Search among crystals of space group Pm that contain boron for a target Young's modulus

The Young's modulus is calculated with PET-OMat-S in UPET for one candidate at a time, until one of 14 crystals of space group Pm that contain boron gives 261 GPa within 10 GPa. From previous calculations, the formation energy is available for each candidate. These values are given below.

```
candidate   formation energy (eV/atom)
In3BP4                          -0.042
MnNiB2P2                        -0.044
FePt3B4                         -0.001
FePd3B4                         -0.051
Fe2CoPdB4                       -0.217
Ta3VB4                          -0.788
CoNi2PdB4                       -0.166
In3BAs4                          0.013
Al3BP2N2                        -0.702
FeCo2PtB4                       -0.227
GaB3Sb2AsP                       0.233
Fe3NiB4                         -0.334
FeNi2OsB4                       -0.199
Fe2NiPtB4                       -0.180
```

For crystals of space group Pm that contain boron, earlier calculations indicate that the Young's modulus is mostly lower where the formation energy is higher. Candidates are selected with this in mind. The search starts with In3BAs4, for which 69 GPa is obtained. This is too low, so a crystal with a lower formation energy is taken next: Fe3NiB4, with -0.334 eV/atom. It gives 359 GPa. From a straight line through the two latest results, a formation energy of about -0.217 eV/atom is expected. Of the remaining crystals, Fe2CoPdB4 (-0.217 eV/atom) is nearest, giving 289 GPa. The linear estimate based on the last two results is a formation energy of -0.170 eV/atom. CoNi2PdB4, with -0.166 eV/atom, is the closest candidate left, and 245 GPa is obtained. Since the value is too low, FeNi2OsB4 is calculated next for its lower formation energy of -0.199 eV/atom. The result is 291 GPa. Since the value is too high, Fe2NiPtB4 is calculated next for its higher formation energy of -0.180 eV/atom. The result is 265 GPa. With six runs made in total, this crystal is identified as the one sought.